Calculations with PBE0@PBE in GPAW 26.7.0 are used to find the biaxial strain in the (001) plane at which AgBi2S3Cl (P2_1/m) attains a band gap of 2.2 eV, to within 0.1 eV. The crystal structures were relaxed beforehand with PBEsol. Calculations are available only at the settings -1, 0, +1 and +2 %.

The opening run is made at 0 % and gives 2.0 eV. As the value falls short of the target and the direction of change is not yet known, a further run at −1 % is made. It yields 2.2 eV. This value lies within the tolerance of the target, so the search stops here.